# Finding the biaxial strain in the (0001) plane that gives TaSe2 (P6_3/mmc) the wanted mean nearest-neighbour distance

The aim here is to find the biaxial strain in the (0001) plane at which TaSe2 (P6_3/mmc) has a mean nearest-neighbour distance of 2.6063 Å, to within 0.0009 Å, using PBE+D3(BJ) in the unnamed code. We can run calculations at -0.75, 0, +0.75 and +1.5 %, and at no other settings.

The first run, at −0.75 %, gives 2.5894 Å.
So far the value is too low. Since stretching a crystal usually moves its atoms apart, the next run moves to the side that this points to, with +0.75 %, and gives 2.6008 Å.
From a linear estimate based on the last two runs, the target lies at about +1.47 %. Running at +1.5 %, the nearest available setting, yields 2.6067 Å.
That is within the tolerance, so the search stops here.